## Finding the biaxial strain in the (010) plane at which ZrHf3 (Pmm2) reaches a given density

Using PBEsol in the unnamed plane-wave code, we search for the biaxial strain in the (010) plane at which the density of ZrHf3 (Pmm2) lies within 0.04 g/cm³ of 11.74 g/cm³. We are restricted to the settings -2.4, -1.2, 0, +1.2 and +2.4 %, and no other runs can be performed.

The first run, at 0 %, gives 11.92 g/cm³. At this stage the value is too high. It is known that stretching a crystal usually lowers its density, and so the setting +1.2 % should bring the value closer to the target. The run gives 11.74 g/cm³. This falls within the tolerance, and with it the search ends after two runs in all.